**Finding a crystal with the wanted work function among films that contain silicon**

Out of 8 films that contain silicon, I wanted one whose work function came to 3.667 eV within 0.030 eV. I ran revPBE calculations in SIESTA 5.4.2, one candidate after another.

Values of mean nearest-neighbour distance for all candidates were available from earlier calculations, as follows:

<table>
<tr><th>candidate</th><th>crystal structure</th><th>film</th><th>mean nearest-neighbour distance (Å)</th></tr>
<tr><td>TiVSi4(010)</td><td>Amm2</td><td>3.5 Å</td><td>2.4908</td></tr>
<tr><td>Ni3PtSi4(001)</td><td>–</td><td>11 Å, Pt at the surface</td><td>2.3177</td></tr>
<tr><td>Pt2Si(101)</td><td>I4/mmm</td><td>9.9 Å</td><td>2.4344</td></tr>
<tr><td>NiSi(001)</td><td>–</td><td>11 Å, Ni at the surface</td><td>2.2983</td></tr>
<tr><td>Nb2W2MoSi(010)</td><td>–</td><td>9 Å, Si at the surface</td><td>2.6962</td></tr>
<tr><td>CaSi2(10-11)</td><td>R-3m</td><td>12.9 Å</td><td>2.6296</td></tr>
<tr><td>HfNi2Si2(100)</td><td>I4/mmm</td><td>7.5 Å</td><td>2.3758</td></tr>
<tr><td>TiSi(010)</td><td>Cmmm</td><td>10.3 Å</td><td>2.6485</td></tr>
</table>

For films that contain silicon, a larger mean nearest-neighbour distance had mostly gone with a smaller work function in earlier results. I chose candidates with that in mind.

First I calculated Ni3PtSi4(001). Its work function was 4.520 eV.

The result was above the target, so the next candidate needed a larger mean nearest-neighbour distance. I chose CaSi2(10-11) (2.6296 Å), which gave 3.687 eV.

CaSi2(10-11) met the target with 3.687 eV, after two runs.